Calculations with PBE in GPAW, made for one candidate at a time, are used to identify which of 16 films that contain germanium has an electron affinity of 1.982 eV, within 0.200 eV. Earlier calculations give the mean nearest-neighbour distance of each candidate, as listed below.

```
candidate	crystal structure	film	mean nearest-neighbour distance (Å)
MgGeN2(11-20)	P3m1	9.7 Å	1.878
Cs2GeF6(110)	Fm-3m	9.7 Å	2.132
Si3GeC4(010)	Cm	5.7 Å	1.721
GeO2(001)	P4_2/mnm	7.3 Å	1.858
ZnGeO3(11-20)	R-3	10.1 Å	1.893
CdGeAs2(110)	I-42d	8.6 Å	2.495
Si2GeSnC2(11-20)	P3m1	5.3 Å	1.984
Ge5C(100)	Imm2	3.8 Å	2.093
GeTe(001)	Pnma	6.4 Å	2.694
SiGePbC(11-20)	R3m	3.9 Å	2.053
GePb3C2(11-20)	P3m1	8.0 Å	2.319
Ag2GeS3(010)	Cmc2_1	7.0 Å	2.297
Ba6SiGeI4(010)	Fdd2	3.6 Å	3.266
GeSe2(100)	Fdd2	12.8 Å	2.374
CsGeBr2Cl(010)	Cm	8.0 Å	2.701
GeSnO4(100)	P-42_1m	7.0 Å	1.912
```

Previous results show a trend within films that contain germanium: a larger mean nearest-neighbour distance mostly goes with a smaller electron affinity. The search uses this to choose.

The search starts with GeSe2(100), whose electron affinity is found to be 4.253 eV.

The value is above the target. Moving to a larger mean nearest-neighbour distance, the search turns to CsGeBr2Cl(010) (2.701 Å), which gives 2.977 eV.

Since the result exceeds the target, the next candidate is Ba6SiGeI4(010), with a larger mean nearest-neighbour distance of 3.266 Å. Its result is 2.077 eV.

The result matches the target of 1.982 eV within the tolerance, so this is the crystal that was looked for.